### Determination of the biaxial strain in the (0001) plane at which CdHgSeS (P3m1) attains a specified density

For CdHgSeS (P3m1), the biaxial strain in the (0001) plane is to be found at which the density equals 6.57 g/cm³ within 0.01 g/cm³. Runs are made with Stillinger-Weber in LAMMPS. The available settings are restricted to -1, 0, +1 and +2 %.

At 0 %, a value of 6.66 g/cm³ is obtained.

So far the value is too high. It is known that stretching a crystal usually lowers its density, and the search is therefore moved to +2 %, where 6.49 g/cm³ results.

On a straight line through the last two results the target lies near +1.1 %. This is approximated by +1 %, which gives 6.57 g/cm³.

The target of 6.57 g/cm³ is thus reached within the tolerance, and the search ends here.

A complete record of the runs, arranged in the order of execution, is given in the table below.

```json
[
  {"strain (%)": 0, "density (g/cm³)": 6.66},
  {"strain (%)": 2, "density (g/cm³)": 6.49},
  {"strain (%)": 1, "density (g/cm³)": 6.57}
]
```